To pin down the strain along [001] under uniaxial stress at which AlCu (C2/m) had a mean nearest-neighbour distance of 2.4254 Å, within 0.0006 Å, a series of LDA runs was made in the unnamed code. Only a fixed set of settings was available for the simulations: -1.2, 0, +1.2 and +2.4 %.

The search began at 0 %, which gave 2.4176 Å. The value so far was too low. Since stretching a crystal usually moves its atoms apart, the next run used +1.2 %, which gave 2.4243 Å.

The result moved toward the target without reaching it, so the search continued to +2.4 %, which gave 2.4271 Å. No setting hit the mark. The neighbours +1.2 % and +2.4 % bracketed 2.4254 Å, yet both missed by more than the tolerance allowed. Of the two, +1.2 % came closest, with 2.4243 Å, and a straight line through both results crossed the target near +1.7 %.

The table that follows records all the runs in the order they took place.

```json
[
  {"strain (%)": 0, "mean nearest-neighbour distance (Å)": 2.4176},
  {"strain (%)": 1.2, "mean nearest-neighbour distance (Å)": 2.4243},
  {"strain (%)": 2.4, "mean nearest-neighbour distance (Å)": 2.4271}
]
```